# Maximum zone-centre phonon frequency without LO shift of ZnCdTe2 (P3m1) as a function of pressure

For ZnCdTe2 (P3m1), the maximum zone-centre phonon frequency without LO shift depends on pressure. Which value gives 213 cm⁻¹, within 2 cm⁻¹? PET-OMat-S+D3(BJ) calculations in UPET decide. The choice of settings is fixed. Calculations can be done at 0, 1.5, 3 and 6 GPa, and at no other values.

The first run, at 1.5 GPa, gives 187 cm⁻¹.

Below target. To learn which way to move, a second run is made at 3 GPa. It gives 197 cm⁻¹.

Next comes a linear estimate. The last two runs point to about 5.4 GPa. At 6 GPa, the closest setting, the result is 213 cm⁻¹.

It meets the tolerance. In total the search took three runs.

All runs so far appear in the next table. They are given in the order in which they were made.

```
pressure (GPa)  max. phonon at Γ, no LO shift (cm⁻¹)
1.5                                              187
3                                                197
6                                                213
```